The aim is to find the biaxial strain in the (110) plane at which TaNbC2 (P4/mmm) has a density of 10.768 g/cm³, to within 0.030 g/cm³. Calculations were performed with SevenNet-l3i5 using SevenNet. Results exist for the settings -1.5, -0.75, 0, +0.75 and +1.5 % only. Intermediate settings were not computed.

The run at -1.5 %, the first of the series, gives 11.169 g/cm³.

As stretching a crystal usually lowers its density, and the value obtained so far was too high, the search continued with 0 %. The result was 10.910 g/cm³.

A straight line through the last two runs reaches the target at about +0.82 %. The nearest available setting is +0.75 %, which gives 10.781 g/cm³.

This is within the tolerance, and the search ends here.

All of the runs described in this section appear in the table below, ordered as they were performed.

```json
[
  {"strain (%)": -1.5, "density (g/cm³)": 11.169},
  {"strain (%)": 0, "density (g/cm³)": 10.910},
  {"strain (%)": 0.75, "density (g/cm³)": 10.781}
]
```